**Looking for a crystal with a chosen longitudinal speed of sound among crystals of 5 elements**

In this part I wanted to find out which of 12 crystals of 5 elements has a longitudinal speed of sound of 5.49 km/s, within 0.20 km/s. I calculated the longitudinal speed of sound for one candidate at a time with PBE in VASP.

From earlier calculations, I already knew the mean nearest-neighbour distance of each candidate. These values are listed here:

<table>
<tr><th>candidate</th><th>structure</th><th>mean nearest-neighbour distance (Å)</th></tr>
<tr><td>MgTiGeSnO6</td><td>R3</td><td>2.00</td></tr>
<tr><td>BaNa2MgN2O8</td><td>P-3</td><td>1.67</td></tr>
<tr><td>AlGaIn2As2P2</td><td>Pmm2</td><td>2.48</td></tr>
<tr><td>BaSrLiReO6</td><td>F-43m</td><td>2.12</td></tr>
<tr><td>AlGaInAsP2</td><td>Pmm2</td><td>2.43</td></tr>
<tr><td>Na2AlInSi4O12</td><td>C2</td><td>1.75</td></tr>
<tr><td>MgZnSiSnO6</td><td>R3</td><td>1.89</td></tr>
<tr><td>ZnCd3Te2SeS</td><td>Pmm2</td><td>2.60</td></tr>
<tr><td>Mg2Zn2SiGeO8</td><td>Imm2</td><td>1.84</td></tr>
<tr><td>MgZnSiGeO6</td><td>R3</td><td>1.86</td></tr>
<tr><td>YScAlInN4</td><td>P2/m</td><td>2.21</td></tr>
<tr><td>CsRbInAgCl6</td><td>F-43m</td><td>2.82</td></tr>
</table>

For crystals of 5 elements, earlier results suggest that the longitudinal speed of sound is mostly lower when the mean nearest-neighbour distance is larger. I used this rule to pick candidates.

I began the search with Mg2Zn2SiGeO8 and obtained 7.71 km/s.

This was too high, so I chose a crystal with a larger mean nearest-neighbour distance next: AlGaInAsP2, whose mean nearest-neighbour distance is 2.43 Å. It gave 5.40 km/s.

I took this crystal as the answer, having made two runs.